We seek the pressure at which Sn (Pm-3m) has a volume per atom of 26.682 Å³, to within 0.200 Å³. The answer comes from optB86b-vdW calculations run in VASP 6.6.1. No settings other than 0, 2, 4 and 8 GPa can be run.

At 8 GPa, the first calculation gives 25.465 Å³. Because pressure lowers the volume per atom, the search can respond to a value that is too low in a definite way. It continues with 2 GPa. That run gives 27.655 Å³. A straight line through the last two runs reaches the target at about 4.7 GPa. The nearest available setting is 4 GPa, which gives 26.814 Å³. This meets the target of 26.682 Å³ within the tolerance. Three runs were needed in total.